We sought the pressure at which the mean nearest-neighbour distance of B2PN (Cmm2) reaches 1.5517 Å, within 0.0006 Å. The mean nearest-neighbour distance was calculated with PET-OMAD-S+D3(BJ) in UPET 0.3.1. Only 0, 1.5, 3, 4.5 and 6 GPa are available as settings for the runs.

The first run, at 0 GPa, gives 1.5535 Å. The current result is too high. Because pressure usually brings the atoms closer together, the search moved to 1.5 GPa, which gave 1.5503 Å. The target of 1.5517 Å lies between the results for 0 GPa and 1.5 GPa. These settings are neighbours. Neither result is within the tolerance, so the search ends without a match. The closest result, 1.5503 Å, came from 1.5 GPa. Interpolating linearly between the two gives about 0.8 GPa.